# Which biaxial strain in the (010) plane gives LaScAl2O6 (Imm2) the wanted mean nearest-neighbour distance

Search for LaScAl2O6 (Imm2): at what biaxial strain in the (010) plane is the mean nearest-neighbour distance equal to 1.9785 Å, within 0.0010 Å? Each run is a PBEsol calculation in VASP 6.6.1. Runs are available only at 0, +1.5, +3 and +4.5 %.

Starting at 0 % gives 1.9579 Å. Current value: too low. It is known that stretching a crystal usually moves its atoms apart. That points to +1.5 %, which gives 1.9663 Å. By a straight line through the last two results, the target lies near +3.7 %. So the next run is at +3 %. It gives 1.9725 Å. A linear estimate from the last two runs puts the target at about +4.5 %. The next run is at +4.5 %, the nearest setting. Result: 1.9787 Å. This meets the target of 1.9785 Å. No further runs.

The runs above are collected in the following table, oldest first.

```
strain (%)	mean nearest-neighbour distance (Å)
0	1.9579
1.5	1.9663
3	1.9725
4.5	1.9787
```